This search finds the share of Cd replaced by Hg that brings the mean nearest-neighbour distance of Cd4Te3Se (Cm) to 2.8059 Å, with a tolerance of 0.0010 Å. All runs were done with PBE in CP2K. Keep in mind that the calculations are available at 0, 25, 50, 75 and 100 % and at no other settings.

A first calculation at 100 % returns 2.8093 Å. Starting from an extreme setting, the first result was too high. Settings on that side are exhausted by definition, so we move inward to 50 %. The result there is 2.7940 Å.

With the target bracketed by 50 % and 100 %, we choose 75 % in between. This gives 2.8065 Å. This falls inside the tolerance, so no further runs are needed. In total the search took three runs. By interpolation between the runs, the value would hit 2.8059 Å exactly at roughly 73.8 %.